Search among crystals of three elements for a given maximum zone-centre phonon frequency without LO shift

The aim was to find which of 10 crystals of three elements had a maximum zone-centre phonon frequency without LO shift of 704.49 cm⁻¹, within 20.00 cm⁻¹. The maximum zone-centre phonon frequency without LO shift was calculated with PBE in the unnamed code, one candidate at a time. Earlier calculations had already given the volume per atom of every candidate. These values were as follows.

| candidate | structure | volume per atom (Å³) |
|---|---|---|
| CuAg3Br4 | R-3m | 23.532 |
| Si4Ge5Pb | I-4m2 | 23.870 |
| ScNbO4 | Cmmm | 12.109 |
| EuPd2As2 | P4/mmm | 19.900 |
| LuPtBi | half-Heusler | 24.840 |
| TiVO4 | I-4m2 | 11.310 |
| Cd2TeSe | R3m | 32.920 |
| BaCa4Si3 | P4/mmm | 30.223 |
| Al3BiO6 | R3 | 10.305 |
| Ga3InN4 | Amm2 | 12.803 |

For crystals of three elements, earlier results showed that the maximum zone-centre phonon frequency without LO shift was mostly lower where the volume per atom was larger. The search made use of this.

1. The first candidate was Ga3InN4, with a maximum zone-centre phonon frequency without LO shift of 646.89 cm⁻¹.
2. A result that low called for a smaller volume per atom. The next candidate, TiVO4, with a volume per atom of 11.310 Å³, gave 593.14 cm⁻¹.
3. The result for TiVO4 moved away from the target, against the rule of thumb, so the volume per atom was not all that counted. The search went on. Since the value was below the target, the search moved to a smaller volume per atom with Al3BiO6, at 10.305 Å³, which gave 711.62 cm⁻¹.

The result matched the target of 704.49 cm⁻¹ within the tolerance, so this crystal was the one sought.